We look for the crystal among 10 crystals of space group P3m1 whose band gap is 0.7 eV, within 0.1 eV, and calculate the band gap of one candidate at a time with PW91 in Quantum ESPRESSO. All calculations start from structures that PBE had already relaxed.

Each candidate's mean atomic mass is known in advance, as the following table shows.

```
candidate    mean atomic mass (u)
Cu7Ag2Sn2Bi                 92.25
SiC                         20.05
CdZnS2                      60.48
Cd2AsCl                     83.80
SiGe                        50.36
TiSiC2                      24.99
AlGaBAs3                    55.38
MgSiN2                      20.10
SnC                         65.36
Ag2Au7Sn2Bi                170.08
```

Earlier results for crystals of space group P3m1 show that those with a higher mean atomic mass mostly have a smaller band gap, and this guides the choice of the next candidate.

For the first candidate, MgSiN2, the calculation gives 1.5 eV. Too high, so we pick a crystal with a higher mean atomic mass. The choice is Cd2AsCl, at 83.80 u, which gives 0.0 eV. A straight line through the last two results puts the target at a mean atomic mass of about 54.07 u. Of the candidates left, AlGaBAs3 comes nearest with 55.38 u, and it gives 0.0 eV. The result falls short of the target. We turn to a crystal with a lower mean atomic mass, TiSiC2 with 24.99 u, and obtain 1.1 eV. The linear estimate from the two latest results points to a mean atomic mass near 36.04 u. The closest remaining candidate is SiGe, at 50.36 u, which yields 0.6 eV. This meets the target of 0.7 eV, so this crystal is the one sought.